The biaxial strain in the (100) plane is sought at which TaP (I4_1md) has a density of 11.59 g/cm³, to within 0.04 g/cm³. The density is calculated with LDA using GPAW. Calculations are available only at the following settings: -3, -1.5, 0, +1.5 and +3 %.

Run 1 is made at -3 % and gives 11.97 g/cm³. It is known that stretching a crystal usually lowers its density. As the value was too high, the search moved to -1.5 %, and the result was 11.78 g/cm³.

The linear estimate from the last two runs is about 0.0 %. The run is made at 0 %, the nearest available setting, and gives 11.58 g/cm³. The deviation from the target is within the tolerance. The search therefore ends.